Locating the share of Y replaced by Sc at which YB2 (P6/mmm) attains a given Poisson's ratio

The aim was to find the share of Y replaced by Sc for which YB2 (P6/mmm) has a Poisson's ratio of 0.1458, to a tolerance of 0.0006. Calculations were carried out with PBEsol in VASP. Runs are available at 0, 25, 50, 75 and 100 % and at no other settings.

The search started at 50 %, where the value obtained was 0.1409. With the value too low and only one run available, the direction was uncertain, so a second calculation was carried out at 100 %. It gave 0.1203. This moved away from the target. We therefore turned to the opposite side and calculated at 0 %, obtaining 0.1456. With this value inside the tolerance, the search was concluded.